# Searching point defects in crystals that contain zinc for a chosen maximum gap near the Fermi level

The aim is to find, among 12 point defects in crystals that contain zinc, one with a maximum gap near the Fermi level of 1.28 eV, within 0.09 eV. Candidates are calculated one after another with PBEsol in the unnamed plane-wave code.

Previous calculations provide the distance to the site's neighbours for all candidates:

| candidate | crystal structure | defect | mean distance to neighbours (Å) |
|---|---|---|---|
| ZnO | zinc blende | 6.25% Pb | 2.303 |
| Mg5ZnO6 | Amm2 | 10% Li | 2.081 |
| ZnCu2SiSe4 | I-4 | In-doped, cell of 32 atoms | 2.637 |
| Mg3ZnO4 | Pmmm | 16.7% In | 2.252 |
| MgZn4O5 | I4/mmm | Ga-doped, cell of 50 atoms | 2.036 |
| ZnTe | zinc blende | 6.25% Cd | 2.776 |
| K4ZnP2 | R-3m | Ag-doped, +3% biaxial strain in the (0001) plane, cell of 28 atoms | 2.333 |
| ZnSiO3 | R-3 | Ag-doped, cell of 40 atoms | 2.125 |
| ZnSe | wurtzite | Pt-doped, cell of 36 atoms | 2.471 |
| Zn3Al2Se6 | R3 | S-doped, cell of 44 atoms | 2.357 |
| Zn2CdHgTe2Se2 | Pm | 25% Sb | 2.945 |
| MgZnCdO3 | Cm | Li-doped, cell of 36 atoms | 1.999 |

Earlier results for point defects in crystals that contain zinc show that those with a larger distance to the site's neighbours mostly have a smaller maximum gap near the Fermi level. This guides the choice of the next candidate.

For a start, Ag-doped ZnSiO3 is taken. Its maximum gap near the Fermi level is 2.63 eV.

The value lies above the target, so the next candidate needs a larger distance to the site's neighbours. In-doped ZnCu2SiSe4, with 2.637 Å, gives 0.39 eV.

A linear estimate through the last two points gives a distance to the site's neighbours of about 2.434 Å. The nearest candidate still untried is Pt-doped ZnSe, at 2.471 Å, and it gives 0.39 eV.

That is too low, so the next candidate has a smaller distance to the site's neighbours: Mg3ZnO4 with 16.7% In, with 2.252 Å. It gives 1.41 eV.

A straight line through the last two results reaches the target at a distance to the site's neighbours near 2.280 Å. Next is ZnO with 6.25% Pb, closest at 2.303 Å, which gives 1.27 eV.

That settles it: this is the crystal that was looked for.